To see where the maximum atomic spin moment of MnGaNi2 (I4/mmm) comes to 3.15 μB within 0.01 μB, I varied the pressure and calculated each case with PBEsol in VASP. The settings available to me are 0, 5, 10 and 15 GPa, and nothing in between.

The first calculation was at 0 GPa. It came out at 3.20 μB. The value from my first run was too high, and that run had used the last setting available in that direction. That left one side only, so I tried 10 GPa and got 3.11 μB. A straight line through the last two runs reaches the target at about 5.6 GPa. The nearest setting I could use was 5 GPa, and it gave 3.15 μB. That falls within the tolerance, so I did not need further runs. It took three runs in all.